# Selection of crystals that contain nitrogen by density

The search seeks, among 12 crystals that contain nitrogen, one with a density of 5.80 g/cm³ to within 0.10 g/cm³, calculating each candidate in turn with r2SCAN in the unnamed code. The table lists the known mean atomic mass of every candidate.

```
candidate           mean atomic mass (u)
Sc6AlGa3N10 (Amm2)                 32.30
YScAlN3 (Imm2)                     33.81
B5As2P2N (R3m)                     27.98
GaAlN2 (C2/m)                      31.18
GaInN2 (P-3m1)                     53.14
Hf3N2O3 (Cmcm)                     76.44
Nb2MoN3 (P-6m2)                    53.96
Y3GaN4 (P-43m)                     49.06
ZrSiGeN4 (Cm)                      35.42
AlGa7N8 (P3m1)                     39.19
TiNbCN (P4mm)                      41.70
Hf3Si3N8 (P-6)                     52.27
```

For crystals that contain nitrogen, earlier results indicate that the density mostly rises with the mean atomic mass: a higher mean atomic mass usually means a higher density. This informs the selection. Starting with Nb2MoN3, the result is 8.45 g/cm³. To lower the result, B5As2P2N, with a lower mean atomic mass of 27.98 u, is calculated next: 4.08 g/cm³. A straight line through the last two results puts the target at a mean atomic mass of about 38.21 u. Of those left, AlGa7N8 comes nearest (39.19 u) and gives 5.79 g/cm³. It is thus the crystal sought, found after three runs.